Screening of crystals of space group P-3m1 by effective electron mass

A crystal with an effective electron mass of 0.298 mₑ, to within 0.040 mₑ, is to be found among 12 crystals of space group P-3m1. Each candidate is calculated in turn with PBE in CP2K 2026.2.

The band gap of each candidate, known from earlier calculations, is listed in the following table.

| candidate | band gap (eV) |
|---|---|
| ScGaBN3 | 0.8 |
| LaLuAl2O6 | 3.2 |
| KAgBr2 | 2.1 |
| HfTiO4 | 3.4 |
| Hf2As2S | 0.3 |
| Lu2GaInO6 | 1.2 |
| Cs2RbSn3I9 | 0.4 |
| LaScO3 | 3.0 |
| La2SO2 | 3.0 |
| Ba2SrSn3O9 | 0.3 |
| SrMg2N2 | 1.7 |
| LaLu2YO6 | 3.2 |

In the earlier results for crystals of space group P-3m1, the effective electron mass was mostly larger for crystals whose band gap is larger. This trend guided the order in which candidates were examined.

For the first candidate, Lu2GaInO6, a value of 0.235 mₑ is found.

With the result too low, SrMg2N2 is taken next, as its band gap of 1.7 eV is larger. It gives 0.182 mₑ.

The result for SrMg2N2 has moved away from the target, against the rule of thumb, so the band gap is not all that counts. The search is continued. With the result too low, KAgBr2 is taken next, as its band gap of 2.1 eV is larger. It gives 0.311 mₑ.

The target 0.298 mₑ is thereby met, so this crystal was taken as the one looked for.